Our task is to find, among 16 point defects in crystals that contain silicon, a crystal whose maximum gap near the Fermi level equals 3.017 eV within 0.100 eV. Calculations with GFN1-xTB in tblite are carried out for one candidate at a time.

For each candidate, the change in volume per atom has already been calculated. The table gives these values.

\begin{tabular}{lrrr}
\hline
candidate & crystal structure & defect & change in volume (\%) \\
\hline
Si7Ge & R3m & As-doped, +1\% biaxial strain in the (0001) plane, cell of 32 atoms & -0.1 \\
TiSi5C6 & P3m1 & Sb-doped, cell of 48 atoms & 0.6 \\
Si11Sn & Cm & As-doped, cell of 36 atoms & -0.5 \\
Si & R-3m & C-doped, +1\% biaxial strain in the (111) plane, cell of 32 atoms & -2.1 \\
TiSi3C4 & P-4m2 & Hf-doped, cell of 32 atoms & 2.4 \\
SiGe2 & F222 & 12.5\% As, −1\% biaxial strain in the (110) plane & -0.5 \\
Si5Ge3 & Cm & Al-doped, cell of 32 atoms & 0.6 \\
SiC5 & P3m1 & Al-doped, +0.75\% biaxial strain in the (0001) plane, cell of 54 atoms & 1.7 \\
Si3N4 & I-43d & S-doped, cell of 28 atoms & 4.4 \\
Si5Ge6Sn & C2 & Ga-doped, cell of 48 atoms & -0.2 \\
Si5PbC6 & P3m1 & P-doped, cell of 36 atoms & 3.7 \\
GeSiC2 & P-4m2 & Bi-doped, cell of 32 atoms & 2.8 \\
SiN2 & Pa-3 & Ge-doped, cell of 24 atoms & 1.8 \\
SiC & I-4m2 & 25\% B, +0.5\% biaxial strain in the (001) plane & 4.4 \\
SiC7 & P-42m & Ge-doped, −1\% biaxial strain in the (001) plane, cell of 32 atoms & 0.3 \\
Si3Ge & P3m1 & P-doped, −1.5\% biaxial strain in the (0001) plane, cell of 36 atoms & -0.3 \\
\hline
\end{tabular}

Among point defects in crystals that contain silicon, a larger change in volume per atom has mostly gone together with a larger maximum gap near the Fermi level in earlier results. We use this tendency to choose among the candidates.

Starting with P-doped Si3Ge, we obtain 0.312 eV.

The result falls short of the target. We therefore turn to P-doped Si5PbC6, whose change in volume per atom is larger at 3.7 %, and obtain 0.828 eV.

The value lies below the target, which points to a crystal with a larger change in volume per atom. For S-doped Si3N4, with 4.4 %, the result is 3.066 eV.

The result matches the target of 3.017 eV within the tolerance, so this is the crystal we were looking for.